Selection of crystals of space group Cmcm by volume per atom

The aim is to identify, among 13 crystals of space group Cmcm, a crystal whose volume per atom is 32.34 Å³ within 0.90 Å³. Calculations with PBE+D3(BJ) in the unnamed plane-wave code are performed on one candidate at a time.

Each candidate's mean atomic mass has been determined previously and is shown below.

```
candidate  mean atomic mass (u)
AgO2                      46.62
SnTe5                    126.12
VBiSe4                    95.97
NiO2                      30.23
CuO2                      31.85
ZrI5                     120.95
NbW3S8                    75.08
LiHO                       7.98
Ta2PdSe5                 107.90
ZrP5                      41.02
SnPbO3                    74.78
AuO2                      76.32
K2AuF5                    46.27
```

For crystals of space group Cmcm, the mean atomic mass and the volume per atom have been found to rise together in most cases, which informs the selection of the next candidate.

Starting with NiO2, the calculated volume per atom amounts to 9.32 Å³.

Because this value is below the target, the next calculation concerns SnTe5, whose mean atomic mass is higher, at 126.12 u. It returns 31.86 Å³.

With this value the search is complete, as this crystal meets the requirement.